**Screening crystals that contain phosphorus for one particular volume per atom**

The task is to find, among 13 crystals that contain phosphorus, one with a volume per atom of 13.1 Å³, give or take 0.5 Å³. Each candidate is calculated in turn with r2SCAN in the unnamed plane-wave code.

We already know the mean atomic mass of all candidates. Here it is:

| candidate | structure | mean atomic mass (u) |
|---|---|---|
| RbTi2PC | P4mm | 44.8 |
| GaP | wurtzite | 50.3 |
| Ag5PS4I2 | Amm2 | 79.4 |
| YCd4PO4 | P4/mmm | 63.4 |
| Al6Sb3As2P | P3m1 | 59.0 |
| Mg2AlInP2O10 | P2_1 | 25.8 |
| Ga6Sb3AsP2 | P31m | 76.7 |
| Ga3In3Sb2As2P2 | Pmm2 | 84.1 |
| In6Sb3AsP2 | P31m | 99.3 |
| LiCd2P2 | I4/mmm | 58.7 |
| TaVSi2P2 | P4mm | 58.3 |
| Al5As2PN2 | R3m | 34.4 |
| Al3Sb2P | P3m1 | 59.2 |

Past calculations on crystals that contain phosphorus point to a trend. A higher mean atomic mass mostly comes with a larger volume per atom. This guides the choice of candidates.

1. The first candidate is TaVSi2P2. Its volume per atom comes out at 14.2 Å³.
2. This is above the target. A candidate with a lower mean atomic mass should help, and GaP has one, at 50.3 u. Its result is 20.3 Å³.
3. The guide misleads here. The result for GaP moved away from the target, showing that the mean atomic mass is not everything. We keep going. Since the value exceeded the target, the next candidate had a lower mean atomic mass. This was Mg2AlInP2O10 (25.8 u), which gave 13.2 Å³.

This crystal matches 13.1 Å³ closely enough. The search is over.